## A search among crystals of four elements for a given band gap: progress report

The question is which of 8 crystals of four elements has a band gap of 1.07 eV, within 0.10 eV. We calculate the band gap with vdW-DF-cx in SIESTA, one candidate at a time. Before these calculations, the structures had already been relaxed with r2SCAN. The mean atomic mass is already known for each candidate and is listed in the table below.

```
candidate	mean atomic mass (u)
Hf6NbC4N3 (R3m)	89.57
CsLiMoS4 (F-43m)	52.01
Ni3PtSiGe3 (Pm)	77.14
KZr2AlO6 (Pmmm)	34.45
YSc2AlO6 (P-6m2)	30.18
LuYSi2O7 (C2)	39.28
Al3In3P2N4 (P3m1)	45.28
InGe3H3O6 (R3m)	33.21
```

Earlier results for crystals of four elements show that those with a higher mean atomic mass mostly have a smaller band gap. We use this to guide the choice of candidates.

1. We started with KZr2AlO6, which gives 2.19 eV.
2. The target lies lower, so we went to a crystal with a higher mean atomic mass: CsLiMoS4, at 52.01 u, which gives 1.53 eV.
3. The result is above the target, which points to a crystal with a higher mean atomic mass. Next is Ni3PtSiGe3 (77.14 u), giving 0.00 eV.

After three runs, we stop here without a suitable crystal. To meet the target of 1.07 eV, the mean atomic mass should lie between 52.01 u and 77.14 u, as both our results and the search rule indicate. No remaining candidate has mean atomic mass in that interval. The closest we came was CsLiMoS4, with 1.53 eV.